Searching crystals that contain nickel for a wanted maximum instantaneous d-shell moment

The question is which of 12 crystals that contain nickel has a maximum instantaneous d-shell moment of 3.583 μB, to within 0.100 μB. To answer it, we calculate the maximum instantaneous d-shell moment candidate by candidate, using PBEsol+DMFT in w2dynamics. A different method, PBEsol, was used earlier to relax the crystal structures. The DMFT results are for the paramagnetic state at 600 K. Here is the maximum lasting d-shell moment for each candidate, as found in earlier calculations:

| candidate | structure | max. lasting moment of a d shell (μB) |
|---|---|---|
| Mn4Co3Ni | P4/mmm | 3.367 |
| Fe2CoNi4Pd | P4/mmm | 2.562 |
| FeNiPd2 | P2/m | 2.841 |
| ZnNi3 | Cu3Au type | 0.225 |
| CoNi2 | P-3m1 | 0.956 |
| Co2NiRh | Pmm2 | 0.906 |
| Fe2Ni5Pd | I4/mmm | 2.640 |
| Cr5Ni | Cmmm | 0.571 |
| Fe2NiPd5 | I4/mmm | 2.941 |
| MnNi6Sn | P4/mmm | 3.369 |
| NiS | NiAs type | 0.183 |
| CoNi4 | C2/m | 1.141 |

We can use a trend seen in earlier results for crystals that contain nickel. Those with a larger maximum lasting d-shell moment mostly have a larger maximum instantaneous d-shell moment, which tells us where to look.

First we calculate CoNi2 and get a maximum instantaneous d-shell moment of 1.662 μB.

To bring the value up, we go to a crystal with a larger maximum lasting d-shell moment: MnNi6Sn, at 3.369 μB. This gives 3.569 μB.

This crystal meets the target of 3.583 μB, so no more candidates need to be checked. In total the search took two runs.